Selecting one of the crystals that contain tantalum by density of states near the Fermi level

Using GPAW 26.7.0 with WC, the density of states near the Fermi level is calculated for candidates from 13 crystals that contain tantalum, one at a time, until one reaches 0.516 states/eV per atom within 0.040 states/eV per atom. The crystal structures were relaxed beforehand with PBE, a different method from the one used for the values here. The table below lists the known mean atomic mass of each candidate.

```
candidate	structure	mean atomic mass (u)
Ca2TaFeO6	P4/mmm	41
TaNbC2	P-6m2	74
ZrTaC2	Pmm2	74
TaAl6W	C2/m	66
TiTaRu4	F-43m	106
Ta2Si3C5	P3m1	51
Sr2Ta2GaIr4	C2/m	153
Ta6AlSb	Pm-3	154
TaSi	I-4m2	105
Ba2TaBiO6	P4/mmm	76
TaWN2	Imm2	98
ZrTa2C3	P-3m1	82
Sr2HfTaO6	P4/mmm	63
```

Previous results show a tendency, within crystals that contain tantalum, for a higher mean atomic mass to go with a higher density of states near the Fermi level. This informs the order in which candidates are examined.

Sr2HfTaO6 is taken first, and its density of states near the Fermi level is 0.235 states/eV per atom. Since the result is below the target, TaWN2 is chosen next for its higher mean atomic mass of 98 u. Its result is 0.353 states/eV per atom. Linear estimate from the last two results: mean atomic mass about 146 u. Closest remaining candidate: Sr2Ta2GaIr4, at 153 u. Result: 0.507 states/eV per atom. This is the crystal that was sought, and the search ends here.